For HgI (I4/mmm), we want to find the pressure at which the minimum direct gap comes to 2.134 eV, within 0.020 eV. We answer this with calculations using r2SCAN+D3(BJ) in VASP. Only the following settings are open to us for calculations: 0, 1, 2 and 3 GPa. Any answer must come from one of these.

As a starting point we choose 0 GPa, and the calculation gives 2.187 eV. With 1 GPa, the next run gives 2.070 eV. We chose this setting because the first run, made at one end of the range, gave a value that was too high, which leaves only the settings on one side. Between 0 GPa and 1 GPa there is no further setting to try, and the target of 2.134 eV falls between their results. Since neither lies within the tolerance, no setting matches. Of the two, 0 GPa comes closest, giving 2.187 eV. Joining the two results by a straight line, we would reach the target at about 0.5 GPa.